Task: find the share of C replaced by Si at which C (diamond) has a lattice parameter a of 5.248 Å ± 0.090 Å, using PBE in Quantum ESPRESSO 7.5. Calculations are limited to the settings 0, 37.5, 50, 87.5 and 100 %.

At 0 %, the first result is 3.572 Å. With the starting setting at one end of the range giving too low a value, all remaining candidates lie on one side. Running 50 % gives 4.379 Å.

The target is still not reached after a step in the right direction, so the next run is at 87.5 %: 5.194 Å. The result is close enough to 5.248 Å, and the search ends here.

Table of the runs described above, in the order made:

| share replaced (%) | a (Å) |
|---|---|
| 0 | 3.572 |
| 50 | 4.379 |
| 87.5 | 5.194 |